We look for the biaxial strain in the (100) plane at which CsRb (P4/mmm) has a Fermi velocity of 4.585 ×10⁵ m/s, within 0.005 ×10⁵ m/s, and run PBE calculations in VASP to find it. For this question, the data set offers runs at 0, +1, +2 and +3 % and nowhere else.

At 0 %, the first calculation yields 4.547 ×10⁵ m/s. The search opens at the extreme setting, and the result falls short of the target. Settings on one side are all that is left, and the next run, at +2 %, yields 4.619 ×10⁵ m/s. Drawing a straight line through the last two results, we expect the target at about +1.1 %. The run at +1 %, the nearest option, yields 4.584 ×10⁵ m/s. That matches the target of 4.585 ×10⁵ m/s within the tolerance, and the search ends after three runs.